Films that contain arsenic: selection by electron affinity

This report covers a search among 10 films that contain arsenic for an electron affinity of 4.079 eV within 0.030 eV. Each candidate is calculated separately with PBEsol in Quantum ESPRESSO.

Starting point: band gap per candidate, from earlier calculations.

```
candidate,crystal structure,film,band gap (eV)
Ga3As2P(100),I-4m2,4.0 Å,1.486
GaInAsP(11-20),R3m,4.1 Å,1.677
In5SbAs2P2(100),I-4m2,8.6 Å,0.674
Ga5As2P3(100),C2,13.1 Å,0.918
Al2In2BAs5(010),Cm,7.9 Å,0.841
GaAlAs2(11-20),R3m,8.0 Å,0.962
GaIn4SbAs4(11-20),R3m,8.6 Å,0.828
Ga2In3As3P2(11-20),R3m,4.1 Å,1.597
Al6SbAsP4(010),Cm,11.9 Å,0.560
GaTlAsP(11-20),R3m,4.1 Å,1.169
```

Guiding rule, from earlier results for films that contain arsenic: the band gap and the electron affinity mostly move in opposite directions, so a larger band gap points to a smaller electron affinity.

GaIn4SbAs4(11-20) is calculated first and gives 4.008 eV. The result is too low. In5SbAs2P2(100), with a smaller band gap (0.674 eV), follows and gives 4.074 eV. This is the crystal that was looked for, and the search ends.